### Which of the films that contain aluminium has the electron affinity we are after?

Here the goal is an electron affinity of 3.221 eV, to within 0.050 eV, and the candidates are 17 films that contain aluminium. Using r2SCAN in VASP 6.6.1, we calculate them one at a time.

Previous calculations provide a starting point: the band gap of each candidate, shown here.

```
candidate	crystal structure	film	band gap (eV)
Al4PN3(11-20)	P3m1	8.2 Å	1.42
Al2Ge2O7(001)	C2/c	13.7 Å	4.12
Al2GaAsP2(11-20)	P3m1	7.8 Å	1.59
Al2SiGeO7(010)	Cm	11.8 Å	3.63
Al2InSb3(100)	I-4m2	11.1 Å	0.80
Al7Sb2As5(110)	–	14 Å, Sb at the surface	0.63
AlGa5N6(10-10)	P31m	14.3 Å	2.48
AlGaSbAs(11-20)	P3m1	4.2 Å	1.87
ScAl2InN4(11-20)	P3m1	8.3 Å	1.81
AlInTl2Se4(100)	I-42m	4.0 Å	1.40
AlInBSb3(010)	Cm	4.2 Å	1.39
Al2CO(11-20)	P-6m2	5.2 Å	2.18
Al2In3As3P2(010)	Cm	4.1 Å	2.14
Al2O3(11-20)	R3m	7.5 Å	3.97
AlInSbP(11-20)	R3m	8.5 Å	1.39
AlTlAsP(11-20)	P3m1	8.2 Å	1.20
AlGaPN(11-20)	P3m1	8.7 Å	1.05
```

Previous results give us a rule of thumb for films that contain aluminium. When their band gap is larger, their electron affinity is mostly smaller, and this guides the choice.

1. We start with ScAl2InN4(11-20), which comes out at 3.070 eV.
2. That falls short of the target, which points to a smaller band gap. The choice is Al4PN3(11-20), with a band gap of 1.42 eV, and it comes out at 3.188 eV.

This is the crystal we were looking for.